### A worked example: thickness of a film with (10-10) faces and the band gap of CdSe (wurtzite)

Here we search for one setting. What thickness of a film with (10-10) faces brings the band gap of CdSe (wurtzite) to 1.71 eV? We accept any result within 0.04 eV. The runs use VASP with PBEsol. The structures used here were not relaxed with the same method. They had been relaxed with PBE first. Keep in mind that we cannot pick any setting we like. Runs exist for 3.8, 7.6, 11.4 and 15.2 Å and nothing else.

Run one, at 7.6 Å, gives 1.29 eV. We are too low, and one point says nothing about the slope. Next we run at 3.8 Å, and get 1.69 eV. The result lies within the tolerance. The search is over after two runs.